The question addressed here is at which strain along [010] under uniaxial stress the mean nearest-neighbour distance of GdPd (Cmcm) comes to 2.9330 Å, allowing a deviation of 0.0010 Å. Calculations with PET-OMat-S, run in UPET 0.3.1, are used to answer it. The settings available for runs are -1.5, -1, -0.5 and 0 %, and each run uses exactly one of them.

The initial run is made at 0 % and gives 2.9584 Å. The value so far was too high, and since stretching a crystal usually moves its atoms apart, the search moved to -0.5 %, which gave 2.9492 Å. A linear estimate from the last two runs places the target near -1.38 %, so the next run is made at the nearest available setting, -1.5 %. It yields 2.9326 Å. This meets the target of 2.9330 Å within the tolerance, and the search stopped after three runs in total.

All of the runs discussed so far are collected in the following table, in the order in which they were made.

```
strain (%)  mean nearest-neighbour distance (Å)
0                                        2.9584
-0.5                                     2.9492
-1.5                                     2.9326
```